For TiTaO4 (P-4m2) we set out to find the pressure at which its lattice parameter c reaches 4.872 Å, within 0.009 Å, by calculation with PBEsol in VASP. The calculations could only be carried out at 0, 4, 8, 12 and 16 GPa, so the answer has to be read from these settings.

Our starting point was 0 GPa, where the calculation gave 5.047 Å. The value obtained so far was too high, and since pressure usually shortens the lattice parameters, the search moved to 8 GPa, which gave 4.943 Å. A straight line through the last two runs reaches the target at about 13.5 GPa. The nearest available setting is 12 GPa, and the run there gave 4.902 Å. The last two runs, joined by a straight line, point to about 14.9 GPa. At 16 GPa, the nearest setting we could use, the calculation gave 4.866 Å. The result matches the target of 4.872 Å within the tolerance, and with four runs made the search was finished.

The runs discussed in this report are summarised below, arranged in the order in which they were performed.

```
pressure (GPa)  c (Å)
0               5.047
8               4.943
12              4.902
16              4.866
```